The question is which biaxial strain in the (001) plane brings the volume per atom of Sn4PbS5 (I4/mmm) to 25.075 Å³, within 0.070 Å³. Each run uses WC in SIESTA 5.4.2. Runs can be made at -0.8, 0, +0.8 and +1.6 % and at no other settings.

The search starts at 0 % and gets 24.566 Å³. Because stretching a crystal usually gives it more volume, a value that is too low points to +0.8 %. That setting gives 24.924 Å³.

The step helped but fell short. A run further on, at +1.6 %, yields 25.285 Å³. Neither +0.8 % nor +1.6 % gives a result within tolerance of the target, 25.075 Å³, although the target lies between their results. The nearer one is +0.8 % (24.924 Å³). By a straight line between the two, the target would be reached at about +1.13 %.